# Which of the crystals that contain zirconium has the effective electron mass I need

This page records a search among 13 crystals that contain zirconium for an effective electron mass of 0.308 mₑ (tolerance 0.040 mₑ). Calculations were done one by one with PBEsol in Quantum ESPRESSO 7.5. I collected the band gap of the candidates from earlier calculations in this table:

| candidate | structure | band gap (eV) |
|---|---|---|
| BaZr2SnO6 | Pmm2 | 2.81 |
| ZrTiO4 | I4_1/a | 3.19 |
| Sc2ZrPbO6 | R32 | 2.35 |
| BaSrZr2O6 | Fm-3m | 3.22 |
| Zr2Si3GeN8 | R-3m | 2.21 |
| Ba3Zr2O7 | I4/mmm | 3.15 |
| ZrAg2WO6 | R-3 | 1.36 |
| ZrSi3O8 | C2/m | 3.04 |
| ZrSnPb2O6 | Cm | 2.50 |
| Na4ZrSnSe6 | P1 | 0.64 |
| ZrRuTe | half-Heusler | 1.00 |
| KCaZrNbO6 | F-43m | 2.37 |
| ZrHf3O8 | P2_1 | 3.81 |

For crystals that contain zirconium, earlier results point to a pattern: a larger band gap usually comes with a larger effective electron mass. That is what I went by here. I began with KCaZrNbO6 and got 0.471 mₑ. Too high. I moved to Zr2Si3GeN8, whose band gap is smaller at 2.21 eV, and got 0.578 mₑ. For Zr2Si3GeN8 the value went the wrong way despite its band gap. The rule of thumb does not hold every time, and I carried on. Since the result is above the target, I picked ZrRuTe, with a smaller band gap of 1.00 eV. Its result is 0.414 mₑ. Above the target, so I went to a smaller band gap. Na4ZrSnSe6 (0.64 eV) gives 0.318 mₑ. That is close enough to 0.308 mₑ, so the search ends with this crystal.